Let's find which strain along [0001] under uniaxial stress brings the uniaxial stress of Hg5Se4S (R3m) to 0.987 GPa, within 0.100 GPa. The calculations use PBEsol in VASP. Runs exist for -2, -1, +1 and +2 %. Those are the only settings we can pick from.

Starting at -1 %, the result is -0.590 GPa. The value so far is too low. We know that more stretching needs more tensile stress, so the next setting should lie on the side that corrects this. That points to +1 %, which gives 0.606 GPa. If we draw a straight line through the last two runs, it reaches the target at about +1.6 %. The nearest setting we can use is +2 %, and that gives 1.228 GPa. The search ends without a match. Settings +1 % and +2 % are neighbours, and the target of 0.987 GPa lies between their results, but neither result is within the tolerance. The closer of the two is +2 %, at 1.228 GPa. Drawing a straight line between the two results, the target would be reached at about +1.6 %.